Calculations with PBEsol, run in GPAW, were used to find the biaxial strain in the (001) plane that brings the volume per atom of NbAlCoRu (P4mm) to 13.513 Å³, allowing a deviation of 0.010 Å³. Calculations for this entry are available only at -2.4, -1.6, -0.8 and 0 %.

Starting at 0 %, the calculation gives 13.640 Å³.

Given that stretching a crystal usually gives it more volume, a result that is too high calls for a move toward -0.8 %. The run there gives 13.518 Å³. This result lies within the tolerance, and the search ends.